Finding the pressure that gives CaCl2 (Pnnm) the volume per atom I want

The question is at which pressure the volume per atom of CaCl2 (Pnnm) reaches 28.00 Å³, within 0.30 Å³, and PBEsol calculations in the unnamed code are used to find it. The calculations can only be done at -1, 0, 0.3 and 10 GPa, not at values in between.

The search begins at 0 GPa, which gives 27.35 Å³. Because pressure lowers the volume per atom, a result that is too low points toward −1 GPa. Running that setting gives 28.61 Å³. The search ends without a match. Between −1 GPa and 0 GPa, two adjacent settings, the result passes through 28.00 Å³, but neither falls within the tolerance. The nearer of the two is −1 GPa, giving 28.61 Å³, and a linear estimate places the target near −0.52 GPa.